# Dependence of the density of GaInCu2O4 (P-3m1) on biaxial strain in the (10-10) plane

At which biaxial strain in the (10-10) plane does the density of GaInCu2O4 (P-3m1) reach 6.42 g/cm³, within 0.01 g/cm³? PET-MAD-S 1.6 calculations in UPET 0.3.1 are used to find out. Runs are available only at -2, -1, 0, +1 and +2 %.

The search starts at 0 %, where the value is 6.36 g/cm³. The last result is too low. Given that stretching a crystal usually lowers its density, the search continues with -2 %. The result there is 6.48 g/cm³. A linear estimate from the last two runs puts the target near -1.0 %. The closest setting available is -1 %, and it yields 6.42 g/cm³. The result matches the target of 6.42 g/cm³ within the tolerance, so the search stops after three runs.

All runs are collected in the following table, in the order of calculation.

```
strain (%)  density (g/cm³)
0                      6.36
-2                     6.48
-1                     6.42
```